### Finding the pressure that gives SiO2 (Pa-3) a chosen lattice parameter a

I tried to determine the pressure at which SiO2 (Pa-3) reaches a lattice parameter a of 4.439 Å, allowing a deviation of 0.001 Å. All runs were done with AM05 in VASP 6.6.1. The settings available to me were 0, 1.5, 3 and 6 GPa, and no others.

I began with a run at 0 GPa, which gave 4.452 Å. Because pressure usually shortens the lattice parameters, and my value was too high, I tried 1.5 GPa next and obtained 4.446 Å.

From a linear estimate based on the last two runs, the target should be at about 3.2 GPa. I ran the closest available setting, 3 GPa, and got 4.439 Å. The result is within the tolerance, which ended the search after three runs.

All of the runs from this section are summarised below in the order they were made.

```
pressure (GPa),a (Å)
0,4.452
1.5,4.446
3,4.439
```